The task is to find the biaxial strain in the (010) plane at which ZrHf3 (Pmm2) has a volume per atom of 22.24 Å³, to within 0.07 Å³. Calculations with PET-OMat-S, run in UPET 0.3.1, are used for this. Only the settings -2.4, -1.2, 0, +1.2 and +2.4 % can be computed.

A first calculation at +2.4 % gives 23.40 Å³. Result so far: too high. Physical basis for the next step: stretching a crystal usually gives it more volume. Next setting: +1.2 %, giving 23.02 Å³. The last two results, joined by a straight line, meet the target at about -1.3 %. At -1.2 %, the available setting closest to this, the result is 22.27 Å³. This agrees with the target of 22.24 Å³ to within the tolerance, which ends the search after three runs.